The aim is to determine the share of S replaced by Se at which the formation energy of Li3PS4 (I-42m) reaches -0.953 eV/atom to within 0.020 eV/atom. The question is addressed through calculations with PBE+D4 in CP2K. Runs were possible at 0, 25, 50, 75 and 100 % only, and the discussion below is confined to these settings.

As a starting point, the calculation at 75 % gives -0.789 eV/atom. Because the value is too high and one run does not show which way to move, a second setting, 100 %, is tried. The result there is -0.712 eV/atom.

Linear estimation from the two latest runs suggests a setting of about 22 %. The nearest available choice, 25 %, is calculated next and yields -0.945 eV/atom. The result agrees with the target of -0.953 eV/atom to within the tolerance, so no further runs are required.